### Finding the pressure that gives Li2Se (antifluorite) a target band gap

This search looks for the pressure that brings the band gap of Li2Se (antifluorite) to 2.726 eV within 0.009 eV, using Elk with WC. We started from structures that had been relaxed with PBEsol. Only the following settings are available for runs: 0, 2, 4, 6 and 8 GPa.

The first run, at 0 GPa, gives 2.819 eV.

With the first run at the end of the range already too high, every remaining candidate lies on one side. The workflow picks 4 GPa and obtains 2.729 eV. This is within the tolerance of the target, so the search stops here.